This search runs through 14 films with (100) faces one at a time, calculating the ionisation energy with PBEsol in Quantum ESPRESSO, until one gives 6.72 eV within 0.20 eV. The table lists the mean nearest-neighbour distance of every candidate, taken from earlier calculations.

```
candidate,crystal structure,film,mean nearest-neighbour distance (Å)
ZnCd2SeS2(100),I-4m2,6.1 Å,2.42
Zn5TeS4(100),I-4m2,7.8 Å,2.31
La2AlGaO6(100),I4/m,5.4 Å,1.95
Sr2HfTiO6(100),I4/m,11.2 Å,2.04
CsNa3O2(100),C2/m,6.7 Å,2.38
LaGaO3(100),Pnma,8.3 Å,2.02
SiGeO4(100),Pmn2_1,5.6 Å,1.72
YSc4N5(100),I4/m,3.6 Å,2.09
ZrHfSe4(100),I-4m2,7.9 Å,2.55
PbCl2(100),Pnma,15.1 Å,2.79
BaSrHf2O6(100),I-42m,8.7 Å,2.12
ZrGeO4(100),Cmmm,9.8 Å,1.91
In2O3(100),Pbcn,11.9 Å,2.11
GaInO3(100),C2/m,19.0 Å,1.90
```

The search is guided by earlier results for films with (100) faces, in which a larger mean nearest-neighbour distance mostly came with a lower ionisation energy.

The first candidate is PbCl2(100). Its ionisation energy comes out as 5.72 eV. Too low. A crystal with a smaller mean nearest-neighbour distance is chosen, ZrHfSe4(100) (2.55 Å), and gives 5.44 eV. ZrHfSe4(100) moved the value away from the target. The mean nearest-neighbour distance is therefore not the only factor, and the search continues. Since the value is below the target, the search moves to a smaller mean nearest-neighbour distance. Zn5TeS4(100), at 2.31 Å, yields 5.04 eV. The result for Zn5TeS4(100) moved away from the target, against the rule of thumb. The mean nearest-neighbour distance alone does not decide the outcome. The search continues. Since the value is below the target, the search moves to a smaller mean nearest-neighbour distance. La2AlGaO6(100), at 1.95 Å, yields 5.82 eV. The value is too low. The candidate SiGeO4(100) has a smaller mean nearest-neighbour distance, 1.72 Å, and its result is 8.08 eV. A straight line through the two latest results gives a mean nearest-neighbour distance of about 1.86 Å. GaInO3(100) comes nearest with 1.90 Å, and its result is 6.71 eV. The search ends with this crystal.